**Finding the right share of Ga replaced by In for a chosen mean nearest-neighbour distance in AlGaAsP (R3m)**

We look for the share of Ga replaced by In that gives AlGaAsP (R3m) a mean nearest-neighbour distance of 2.4309 Å, within 0.0020 Å. Each run is a PBEsol calculation in VASP 6.6.1. Runs were possible at a fixed set of settings only. These were 0, 33.3, 66.7 and 100 %.

A first calculation at 66.7 % gives 2.4148 Å.

The result is below the target. We need a second point to learn the direction. At 100 %, we get 2.4307 Å. That meets the target of 2.4309 Å, so the search is over.